The strain normal to the plane of SiGe7 (P3m1) should come to 0.17 %, within 0.04 %. I searched for the biaxial strain in the (0001) plane that does this, using Tersoff in LAMMPS 22 Jul 2025. Keep in mind that the settings are limited to -1, -0.5, +0.5 and +1 %.

The first run, at +1 %, gave -0.39 %.
So far the value is too low. Since a crystal that is stretched in a plane usually gets thinner across it, the next setting should be -0.5 %. It gives 0.20 %.
This lies within the tolerance of the target. The search took two runs.
Interpolating between runs, exactly 0.17 % would be reached at about -0.424 %.